## Screening of crystals that contain copper for a given c-axis lattice thermal conductivity at 300 K

Calculations with PET-MAD-S 1.6 in UPET are used to find which of 10 crystals that contain copper has a c-axis lattice thermal conductivity at 300 K of 32 W/(m K) to within 1 W/(m K), treating one candidate at a time. The following table gives, for each candidate, the transverse speed of sound taken from earlier calculations.

| candidate | structure | transverse speed of sound (km/s) |
|---|---|---|
| Cu2AgPSe4 | I-42m | 1.944 |
| CuGeAsTe | R3m | 2.067 |
| InCuO2 | R-3m | 2.388 |
| Cu2AgSbSe4 | I-42m | 1.636 |
| CuGeAsSe | R3m | 2.367 |
| CuGeAsS | R3m | 2.629 |
| Tl2CuAgTe4 | I-4 | 1.419 |
| CuScO2 | R-3m | 3.349 |
| Cu2AgAsSe4 | I-42m | 1.767 |
| GaCuSe2 | I-42d | 2.246 |

For crystals that contain copper, the c-axis lattice thermal conductivity at 300 K is mostly higher where the transverse speed of sound is higher, according to earlier results. This relation informs the selection.

The search starts with Cu2AgSbSe4, for which the calculation gives 1 W/(m K). The result lies below the target. Moving to a higher transverse speed of sound, the next candidate is CuScO2 (R-3m) (3.349 km/s), which gives 39 W/(m K). The result lies above the target. Moving to a lower transverse speed of sound, the next candidate is CuGeAsS (2.629 km/s), which gives 8 W/(m K). This concludes the search without a suitable crystal. The computed values, read together with the search rule, indicate that the wanted transverse speed of sound lies between 2.629 km/s and 3.349 km/s. The list of untried candidates contains none in that range. The nearest result was 39 W/(m K), found for CuScO2 (R-3m).